The task is to pick out, from 9 films with (001) faces, one with a surface energy of 2.4 J/m² within 0.1 J/m². The candidates are calculated singly with LDA in CP2K.

Earlier calculations already give the mean nearest-neighbour distance of each candidate, listed below.

```
candidate	crystal structure	film	mean nearest-neighbour distance (Å)
CoSi(001)	P2_13	6.6 Å	2.261
MnP(001)	Pnma	5.8 Å	2.233
CdAs(001)	Pbca	8.0 Å	2.526
CuSe2(001)	Pa-3	6.0 Å	2.410
MnSe(001)	rock salt	5.1 Å	2.570
GaAlP2(001)	Pmmn	14.4 Å	2.462
Ti2C(001)	Fd-3m	8.6 Å	2.052
CdBiS2Cl(001)	Pnma	18.8 Å	2.560
GeO2(001)	rutile	4.3 Å	1.756
```

We lean on earlier results for films with (001) faces, in which a larger mean nearest-neighbour distance mostly goes together with a lower surface energy.

Our first calculation, for CuSe2(001), gives 0.4 J/m².

Since we fell short, the next candidate is GeO2(001), whose mean nearest-neighbour distance is smaller at 1.756 Å. It comes out at 2.7 J/m².

That is too high, so we moved to a crystal with a larger mean nearest-neighbour distance: Ti2C(001), at 2.052 Å. It gives 2.4 J/m².

This crystal meets the target of 2.4 J/m², which completes the search.